For Zn4Te3Se (R3m), we search for the share of Te replaced by S that yields a volume per atom of 21.73 Å³, allowing a deviation of 0.30 Å³. Each trial is a calculation with Stillinger-Weber in LAMMPS. In answering it, we can draw only on calculations at 0, 16.7, 50, 83.3 and 100 %, the settings at which runs are possible.

A first calculation at 100 % returns 20.60 Å³. With the first setting at the end of the range giving a value that is too low, there is only one direction left in which to look. The search therefore continues with 50 %, which yields 23.92 Å³. A linear estimate from the last two runs places the target at roughly 83 %, so the next run is at the nearest available setting, 83.3 %. It gives 21.84 Å³. Since this is within the tolerance, no further runs are needed, and the search ends after three runs.